**The ionisation energy of films with (001) faces: a screening study**

r2SCAN+rVV10 calculations in VASP 6.6.1, done one candidate at a time, are used to find which of 16 films with (001) faces has an ionisation energy within 0.2 eV of 5.6 eV. The structures were not relaxed with the method used for these calculations. They come from an earlier relaxation with r2SCAN. For each candidate, the band gap is available from earlier calculations:

```
candidate,crystal structure,film,band gap (eV)
AgCl(001),rock salt,16.3 Å,1.5
Sc2AlN3(001),I4/mmm,13.1 Å,0.5
TiO2(001),rutile,7.4 Å,1.9
SnO2(001),Fd-3m,8.9 Å,1.6
NaReO4(001),I4_1/a,11.5 Å,3.8
MgSiO3(001),C2/c,4.9 Å,4.0
ScNbO4(001),P2/c,10.1 Å,3.5
CaMoO4(001),I4_1/a,11.3 Å,3.7
SiO2(001),rutile,4.0 Å,2.8
RuTe2(001),Pa-3,12.8 Å,0.5
CsReO4(001),I4_1/amd,14.7 Å,4.5
PbF2(001),Pnma,15.3 Å,4.8
MoO2(001),Fd-3m,8.1 Å,0.2
KHgS(001),C2/m,14.2 Å,1.3
MgHf2O5(001),Cmcm,15.5 Å,4.2
HfSnO4(001),P2_1/c,10.7 Å,3.0
```

The choice is guided by earlier results for films with (001) faces, in which a larger band gap mostly goes with a higher ionisation energy.

Sc2AlN3(001) is the first candidate. Its result is 3.2 eV. The result is too low. Going to a larger band gap leads us to HfSnO4(001) (band gap 3.0 eV), with a result of 7.0 eV. We next take TiO2(001), whose band gap of 1.9 eV is closest to the linear estimate of 2.1 eV from the last two results. It gives 6.0 eV. A linear estimate from the last two results places the target near a band gap of 1.5 eV. The nearest remaining candidate is AgCl(001) (1.5 eV), which yields 5.7 eV. That is within the tolerance, so the search ends with this crystal.